### Which of the crystals that contain sulfur has the wanted band gap?

The task: find, among 9 crystals that contain sulfur, a crystal whose band gap is 7.11 eV, within 0.10 eV. Each candidate gets its own PBEsol calculation in GPAW. The structures come from an earlier relaxation with r2SCAN.

The table lists the mean atomic mass of each candidate, which we already know.

<table>
<tr><th>candidate</th><th>mean atomic mass (u)</th></tr>
<tr><td>Zn2Cd2TeSe2S (P2)</td><td>84.1</td></tr>
<tr><td>GeSnTeS (P4/mmm)</td><td>87.8</td></tr>
<tr><td>SiS2 (I-42d)</td><td>30.7</td></tr>
<tr><td>HgPbSeS (P4/mmm)</td><td>129.7</td></tr>
<tr><td>WS3 (P4/ncc)</td><td>70.0</td></tr>
<tr><td>BeSO4 (I-4)</td><td>17.5</td></tr>
<tr><td>KNaH2SeS (Pm)</td><td>29.2</td></tr>
<tr><td>ZrSiS (P4/nmm)</td><td>50.5</td></tr>
<tr><td>CsFeS2 (Immm)</td><td>63.2</td></tr>
</table>

Earlier results for crystals that contain sulfur show that those with a higher mean atomic mass mostly have a smaller band gap. We use this to guide the choice.

1. For CsFeS2, our first candidate, the band gap is 0.67 eV.
2. We need a higher value, so we choose BeSO4, with a lower mean atomic mass of 17.5 u. Its result is 7.17 eV.

So this is the crystal we want. The search takes two runs in total.